The goal is to find, among 8 crystals of space group F-43m, one with a longitudinal speed of sound of 5.5 km/s to within 0.1 km/s. We compute the longitudinal speed of sound candidate by candidate, using SevenNet-l3i5 in SevenNet 0.13.0.

Here is the mean nearest-neighbour distance for every candidate, taken from earlier calculations:

| candidate | mean nearest-neighbour distance (Å) |
|---|---|
| ZrNi4Pd | 2.529 |
| CsLiMoO4 | 2.065 |
| MoTeBr | 2.723 |
| ZnGa4CdO8 | 2.031 |
| Cd4SiSnO8 | 1.965 |
| SrTiGaIr | 2.847 |
| ZnAl4CdO8 | 1.957 |
| ZnIn4CdO8 | 2.159 |

We can lean on earlier results here. For crystals of space group F-43m, a larger mean nearest-neighbour distance mostly comes with a lower longitudinal speed of sound.

1. The search opens with SrTiGaIr, with a longitudinal speed of sound of 4.2 km/s.
2. This undershoots. The search turns to ZrNi4Pd, whose mean nearest-neighbour distance is smaller at 2.529 Å. The result is 5.5 km/s.

That matches 5.5 km/s, so the search ends here after two runs.